The question here is at which thickness of a film with (11-20) faces the work function of SrPdP (P6_3/mmc) comes within 0.02 eV of 3.53 eV. I answered it with r2SCAN calculations in the unnamed plane-wave code. The answer has to come from runs at 4.1, 6.1, 8.2 and 10.2 Å, as I cannot run at any other setting.

A first calculation at 10.2 Å gives 3.60 eV. My first run used a setting at one end of the range, and its value came out too high. That leaves only the settings on one side, so I ran 8.2 Å next. It gives 3.52 eV. With this result the search is finished, after two runs in total.